Among 10 films with (11-20) faces, we look for one with an electron affinity of 4.287 eV within 0.100 eV. PBE+D3(BJ) calculations in SIESTA handle one candidate after the other. A prior relaxation with r2SCAN provides the crystal structures for these calculations. The following table lists the band gap for each candidate, taken from earlier calculations.

```
candidate         crystal structure    film  band gap (eV)
NaBiS2(11-20)                  R-3m   8.1 Å          1.863
MgZnSe2(11-20)                 P3m1  10.4 Å          2.544
CaAgAs(11-20)              P6_3/mmc   4.4 Å          0.667
GaAlAs2(11-20)                  R3m  12.2 Å          1.032
Al2AsP(11-20)                   R3m   5.9 Å          0.338
CsCd4P3(11-20)                 R-3m   4.3 Å          1.302
CaSb2O6(11-20)                P-31m  10.6 Å          1.908
InB3Sb2P2(11-20)                R3m   9.3 Å          0.405
CaClF(11-20)               P6_3/mmc   7.9 Å          5.616
In3AsP2(11-20)                 P3m1   6.4 Å          0.661
```

Earlier results for films with (11-20) faces show that those with a larger band gap mostly have a smaller electron affinity. This guides the choice among the candidates. We start with Al2AsP(11-20), whose electron affinity comes out as 4.897 eV. That is too high, so the next candidate has a larger band gap: GaAlAs2(11-20), at 1.032 eV. It gives 3.979 eV. A linear estimate through the last two results gives a band gap of about 0.799 eV for the target. CaAgAs(11-20), at 0.667 eV, comes closest among those left and yields 3.061 eV. Contrary to the rule of thumb, CaAgAs(11-20) moves the result away from the target, so the band gap does not tell the whole story. Since the value is too low, we move to a smaller band gap and calculate InB3Sb2P2(11-20) (0.405 eV), which yields 4.279 eV. This crystal reaches the target of 4.287 eV within the tolerance, and the search stops.